Tuning the volume per atom of WMoSe2S2 (P3m1) by strain along [11-20] under uniaxial stress

This section determines the strain along [11-20] under uniaxial stress at which the volume per atom of WMoSe2S2 (P3m1) reaches 18.468 Å³, within 0.030 Å³, using GFN1-xTB calculations in tblite. Runs can be carried out at -2, -1, 0, +1 and +2 %, and at no other setting.

At 0 %, the initial run gives 18.228 Å³. The value obtained so far is too low. Since stretching a crystal usually gives it more volume, the next run uses +2 %, which gives 18.481 Å³. This is within the tolerance, and the search ends after two runs.